At which share of In replaced by Ga does the effective electron mass of AlIn5N6 (P31m) reach 0.19 mₑ, within 0.01 mₑ? This question is answered by calculations with PBE in VASP 6.6.1. Each run must use one of the following settings: 40, 60, 80 and 100 %.

A first calculation is made at 60 %. The result is 0.12 mₑ.

Too low so far. To find out which way the value moves, we try 80 % and obtain 0.16 mₑ.

A linear estimate from the last two runs places the target near 95 %. We therefore run at 100 %, the closest setting available, and obtain 0.19 mₑ.

Since this is within the tolerance, the search is complete.

A complete list of the runs, given in the order in which they were performed, appears in the table below.

```
share replaced (%)  electron mass (mₑ)
60                                0.12
80                                0.16
100                               0.19
```